Screening crystals of space group Imm2 that contain nitrogen by minimum optical phonon frequency

The task is to pick from 9 crystals of space group Imm2 that contain nitrogen the one whose minimum optical phonon frequency is 96.2 cm⁻¹, to within 9.0 cm⁻¹. Each candidate in turn is calculated with PET-OMAD-S, using UPET.

Each candidate's bulk modulus, taken from earlier calculations:

```
candidate,bulk modulus (GPa)
GaB2N3,291
B3P2N,202
GaIn2AsN2,101
Al2GaAs2N,86
Ti2NbCN2,259
Al2GaP2N,100
In5P3N2,81
Ti2MoCN2,269
Al2GaSb2N,69
```

For crystals of space group Imm2 that contain nitrogen, earlier results show that a higher bulk modulus mostly goes with a higher minimum optical phonon frequency. This guides the choice.

B3P2N is tried first. Its minimum optical phonon frequency is 283.3 cm⁻¹. The value is too high. Next comes Al2GaSb2N, whose bulk modulus is lower, at 69 GPa. It gives 60.2 cm⁻¹. The last two results, joined by a straight line, point to a bulk modulus of about 90 GPa. Nearest among the remaining crystals is Al2GaAs2N, with 86 GPa. Its result is 90.6 cm⁻¹. The target was 96.2 cm⁻¹, and this crystal meets it. We stop after three runs.